Screen of crystals that contain zinc by minimum direct gap

Using r2SCAN in VASP, the minimum direct gap is calculated candidate by candidate until one of the 17 crystals that contain zinc comes within 0.2 eV of 4.0 eV. For the crystal structures, a prior relaxation with PBE was used. The mean atomic mass is already known for every candidate and is listed below.

```
candidate    structure  mean atomic mass (u)
Zn3CdTe2Se2      P-4m2                 90.21
Zn2GeO3           P3m1                 41.90
MgZnSn2O6       Pmc2_1                 42.31
ZnCdO2          Pmn2_1                 52.45
ZnCl2            I-42d                 45.43
ScZn3InO6          R3m                 41.08
Mg2ZnCdO4           Pm                 36.30
Zn2HgSn3P6       P-4m2                 72.78
ZnF2            rutile                 34.46
Mg3ZnO4           R-3m                 25.29
Mg6ZnCdO8         C2/m                 28.23
ZnGeO3             R-3                 37.20
KZn4AsO3         P-6m2                 47.06
Mg2ZnCdO4         P3m1                 36.30
MgZn4Cd3O8        P3m1                 46.94
MgZnO2            Ama2                 30.42
ZnSnO3             R3c                 46.42
```

Guided by earlier results for crystals that contain zinc, the search assumes that a higher mean atomic mass mostly means a smaller minimum direct gap. First in line is MgZnSn2O6, with a minimum direct gap of 2.1 eV. Too low. The search turns to Mg3ZnO4, whose mean atomic mass of 25.29 u is lower, and finds 3.9 eV. That is within the tolerance: the crystal sought is Mg3ZnO4, with 3.9 eV, found after two runs.